# Determination of the pressure at which AlSbO3 (P4mm) attains a target lattice parameter c

It was to be determined at which pressure the lattice parameter c of AlSbO3 (P4mm) comes to 4.4575 Å within 0.0030 Å. Calculations were performed with VASP at the rev-vdW-DF2 level. No runs can be carried out except at 0, 0.5, 1 and 2 GPa.

A first calculation was made at 0 GPa, yielding 4.4756 Å. So far the result is too high. It is known that pressure usually shortens the lattice parameters. Accordingly, 1 GPa is chosen as the next setting, and 4.4428 Å is obtained. According to a straight line through the last two runs, the target lies at about 0.55 GPa. The closest setting available, 0.5 GPa, gave 4.4591 Å. The tolerance is met, and the search is concluded with three runs in total.